Target maximum zone-centre phonon frequency without LO shift within a set of crystals of three elements

Using GFN1-xTB in tblite 0.8.0, we calculate the maximum zone-centre phonon frequency without LO shift of 12 crystals of three elements one by one until one reaches 2027 cm⁻¹ within 10 cm⁻¹.

Each candidate's mean atomic mass is known beforehand:

```
candidate         mean atomic mass (u)
Al5As3P2 (Imm2)                  42.16
AlGa4As5 (I-4)                   68.05
ZrV4N5 (I4/mmm)                  36.50
GaAlAs2 (R3m)                    61.64
SiGeSn (Cm)                      73.14
B6PN5 (P-6m2)                    13.82
Ag5Br4F (I4/mmm)                 87.80
Cu4Br3Cl (Pm-3m)                 66.17
Ga4AsP3 (P-4m2)                  55.84
In8As5P3 (P2)                    86.63
Ge3Sn4Pb (P3m1)                 112.49
Si3Ge5Sn2 (Imm2)                 68.48
```

The choice is guided by earlier results for crystals of three elements: there, a higher mean atomic mass mostly means a lower maximum zone-centre phonon frequency without LO shift.

AlGa4As5 comes first and gives 317 cm⁻¹.

Since the value is too low, we pick B6PN5, whose mean atomic mass is lower at 13.82 u. The result is 2027 cm⁻¹.

This is the crystal that was looked for, and the search ends.